Among 14 films with (010) faces, which one reaches a minimum direct gap of 3.84 eV, to within 0.20 eV? Candidates are calculated one by one with r2SCAN in VASP.

For each candidate, the table below lists the mean nearest-neighbour distance from earlier calculations.

| candidate | crystal structure | film | mean nearest-neighbour distance (Å) |
|---|---|---|---|
| BaCSNCl(010) | P2_1/m | 4.6 Å | 1.948 |
| GaIn3P4(010) | Cm | 8.1 Å | 2.433 |
| YScO3(010) | P2_1/m | 7.5 Å | 2.069 |
| Ca2PbO4(010) | Pbam | 9.7 Å | 2.206 |
| Al2GaBi3(010) | Imm2 | 13.5 Å | 2.747 |
| KClO3(010) | P2_1/m | 11.2 Å | 1.732 |
| Na3In2CoO6(010) | C2/m | 14.1 Å | 2.089 |
| SiGeO4(010) | Pc | 21.2 Å | 1.646 |
| GaIn2SbAs2(010) | Imm2 | 19.3 Å | 2.557 |
| AlGa2As2P(010) | Cm | 7.9 Å | 2.369 |
| TiSiO4(010) | Cmmm | 15.7 Å | 1.815 |
| CdBiS2Br(010) | C2/m | 6.0 Å | 2.609 |
| GaIn2Sb3(010) | Imm2 | 6.8 Å | 2.748 |
| Al3GaIn2As3P3(010) | Cm | 6.1 Å | 2.393 |

Earlier results for films with (010) faces show that those with a larger mean nearest-neighbour distance mostly have a smaller minimum direct gap. This guides the choice of the next candidate.

1. I start with AlGa2As2P(010), which gives 1.67 eV.
2. Since the value is too low, a smaller mean nearest-neighbour distance is needed. BaCSNCl(010) has 1.948 Å and gives 4.68 eV.
3. The last two results, on a straight line, call for a mean nearest-neighbour distance near 2.065 Å. YScO3(010) comes closest with 2.069 Å and gives 3.94 eV.

With this, the crystal that meets the target of 3.84 eV is found, and the search ends.